Out of 10 crystals of space group P6_3/mcm, one with a bulk modulus of 35.0 GPa is sought, within 4.0 GPa. Each candidate is calculated in turn with MACE-MPA-0 in MACE. Previous calculations provide the volume per atom for all candidates:

| candidate | volume per atom (Å³) |
|---|---|
| In2Si3O9 | 12.82 |
| Ca6GaN5 | 17.51 |
| Li2CS3 | 15.97 |
| Zr5Bi3As | 22.38 |
| Sr6GaN5 | 21.27 |
| Hf3Cr2Al3 | 16.91 |
| Zr5Bi3Sb | 23.36 |
| Lu2Si3O9 | 13.05 |
| Ta3SnTe6 | 29.65 |
| Ba6GaN5 | 25.43 |

In crystals of space group P6_3/mcm, as earlier results show, the bulk modulus mostly falls as the volume per atom rises: a larger volume per atom goes with a lower bulk modulus. This guides the search.

First comes Li2CS3, with a bulk modulus of 40.3 GPa. That is too high, so the next candidate has a larger volume per atom: Hf3Cr2Al3, with 16.91 Å³. It gives 122.3 GPa. This is against the rule of thumb: Hf3Cr2Al3 lies further from the target. Other factors besides the volume per atom matter. The search continues. Since the value is too high, Ta3SnTe6 is chosen next for its larger volume per atom, 29.65 Å³. It gives 34.2 GPa. The target of 35.0 GPa is met by Ta3SnTe6, at 34.2 GPa. That took three runs.